We searched for the strain along [100] under uniaxial stress that gave HfSnCl8 (P2) a volume per atom of 27.078 Å³, within 0.020 Å³. The calculations used PBE+D3(BJ) in GPAW. We could run the calculations at -4.5, -3, -1.5 and 0 % and at no other settings.

The first run was at 0 %. It gave 27.259 Å³. The current value was too high. The next step followed from the fact that stretching a crystal usually gives it more volume. We chose -3 %. It gave 26.944 Å³. We drew a straight line through the last two results. It hit the target near -1.7 %. We ran the closest setting, -1.5 %, and got 27.077 Å³. This was within the tolerance. The search stopped.